A search over biaxial strain in the (0001) plane for a target mean nearest-neighbour distance of ScInPN (P3m1)

Using PET-OMAD-S in UPET, we look for the biaxial strain in the (0001) plane at which the mean nearest-neighbour distance of ScInPN (P3m1) comes to 2.2660 Å, with a tolerance of 0.0006 Å. For this question, the available settings are 0, +0.75, +1.5 and +2.25 %, and we cannot compute any values in between.

We start at +0.75 % and obtain 2.2576 Å.

So far the result is too low. We know that stretching a crystal usually moves its atoms apart. This points to +2.25 %, which yields 2.2659 Å.

The result falls within the tolerance, so no further run is needed.